## Tuning the band gap of SiS2 (P2_1/c) by pressure

We look for the pressure that brings the band gap of SiS2 (P2_1/c) to 5.9 eV, within 0.1 eV, calculating each setting with r2SCAN50 in the unnamed code. All structures used here come from a prior relaxation with HSE06+D3. We can only run the calculations at 0, 2, 4 and 8 GPa.

The search opens with a run at 0 GPa, which gives 6.9 eV. The value from the first run, made at the extreme setting, is too high. With only one direction left, we take 4 GPa next. The result is 6.1 eV.

This moved in the right direction, though not far enough. The next run is further on, at 8 GPa, and gives 5.6 eV. The search stops here. The results for 4 GPa and 8 GPa, adjacent settings, enclose the target of 5.9 eV, but neither is close enough. We record 4 GPa, with 6.1 eV, as the closest, and estimate by linear interpolation that the target would be reached at about 5.6 GPa.